### Finding the biaxial strain in the (001) plane that gives HfTi5N6 (P2/m) a target density

I wanted to find the biaxial strain in the (001) plane at which the density of HfTi5N6 (P2/m) reaches 7.498 g/cm³, within 0.020 g/cm³, using GFN1-xTB calculations in tblite. My runs are restricted to a fixed set of settings, namely -3.6, -2.4, -1.2 and 0 %.

At -1.2 %, the first result was 7.591 g/cm³. The value so far is too high. Since stretching a crystal usually lowers its density, I moved to 0 %, which gave 7.486 g/cm³. The result lies within the tolerance of the target, so no further runs are needed.